**Finding a crystal with a given density among crystals of space group P31m**

Among 9 crystals of space group P31m, which one has a density close to 3.98 g/cm³? We accept anything within 0.30 g/cm³. Each run is a PBE calculation in SIESTA.

We do know the mean atomic mass of every candidate. The table lists it:

```
candidate,mean atomic mass (u)
Ga6Sb3As2P,80
Ca6As3Br2Cl,55
Mg3SiGe2N6,28
ZnCd5S6,68
Zn5CdS6,53
Ca6As3BrCl2,51
B6PN5,14
TaNbN2,75
Ta3Nb2VN6,72
```

For crystals of space group P31m, a higher mean atomic mass mostly goes with a higher density. That is what earlier results show. So it guides which candidate we pick. The first candidate is TaNbN2. Its density comes out at 10.80 g/cm³. The value is above the target. Next comes a crystal with a lower mean atomic mass: Mg3SiGe2N6, at 28 u. Its result is 3.77 g/cm³. This meets 3.98 g/cm³ within the tolerance. So the search has found its crystal.